At which biaxial strain in the (010) plane does the strain normal to the plane of Au2PbP2 (Cmcm) come to -0.556 %, within 0.070 %? This is answered with PBE in the unnamed code. Runs are available only at -1.5, -0.75, +0.75 and +1.5 %.

At +0.75 %, the first run gives -0.367 %. The result so far is too high. Since a crystal that is stretched in a plane usually gets thinner across it, the next setting is +1.5 %. It gives -0.725 %. The best available setting is +1.5 %, with -0.725 %. It is not within the tolerance of the target, -0.556 %. The target falls between the results of the neighbouring settings +0.75 % and +1.5 %. Interpolating linearly between them gives about +1.15 %.